The search concerns 8 crystals that contain indium. The aim is to find one with an effective hole mass of 0.75 mₑ ± 0.02 mₑ, calculating the candidates one at a time with AM05 in Quantum ESPRESSO 7.5. The structures used here are those obtained by relaxation with PBEsol.

Values of the band gap from earlier calculations are given below for all candidates.

| candidate | band gap (eV) |
|---|---|
| In4AsP3 (Cm) | 0.3 |
| YAl2InO6 (R32) | 2.3 |
| GaInO3 (R3c) | 1.7 |
| Sc2InN3 (P3m1) | 1.7 |
| AlInAsP (R3m) | 0.8 |
| Al2GaInN4 (P-42m) | 1.9 |
| Ga2InN3 (P3m1) | 0.5 |
| AlInS3 (P6_3/mmc) | 1.1 |

In earlier results for crystals that contain indium, the band gap and the effective hole mass mostly rise together: a larger band gap comes with a larger effective hole mass. The search uses this.

The calculation for Sc2InN3, the first candidate, yields 0.66 mₑ.

To raise the value, a candidate with a larger band gap is taken: Al2GaInN4, at 1.9 eV. The result is 0.48 mₑ.

Al2GaInN4 does not follow the expected trend, since its result lies further from the target. The band gap is not the only influence. The search is continued. Since the value is too low, the search moves to a larger band gap. YAl2InO6, with 2.3 eV, gives 0.75 mₑ.

The result matches the target of 0.75 mₑ within the tolerance. This crystal is the one looked for.